An ionisation energy of 6.53 eV, to within 0.08 eV, is sought among 11 films with (001) faces. Each candidate in turn is calculated with HSE06@PBE in GPAW 26.7.0. The structures used had previously been relaxed with PBEsol.

Values of the band gap for all candidates, obtained in earlier calculations, are collected in the table below.

| candidate | crystal structure | film | band gap (eV) |
|---|---|---|---|
| Al2SiO5(001) | Cmcm | 4.5 Å | 4.54 |
| NaClO3(001) | P2_1/m | 6.2 Å | 6.89 |
| YNbO4(001) | P2/c | 10.5 Å | 5.63 |
| SrZnO2(001) | Pnma | 16.9 Å | 3.69 |
| PtI2(001) | P2_1/c | 6.7 Å | 0.86 |
| SnSO(001) | P2_13 | 5.7 Å | 1.45 |
| RbF(001) | rock salt | 14.0 Å | 6.81 |
| RbCl(001) | rock salt | 6.5 Å | 6.02 |
| HfO2(001) | P2_1/c | 10.3 Å | 5.56 |
| MgO(001) | – | 8 Å, Mg at the surface | 5.15 |
| KI(001) | rock salt | 14.0 Å | 4.94 |

In earlier results for films with (001) faces, a higher ionisation energy was mostly found where the band gap was larger. This relation, limited to films with (001) faces, is used to select candidates.

1. The first calculation, for KI(001), yields 6.38 eV.
2. That falls short, so the next candidate is MgO(001), with a larger band gap of 5.15 eV. The calculation gives 6.53 eV.

This is the crystal sought, as its value is close enough to 6.53 eV.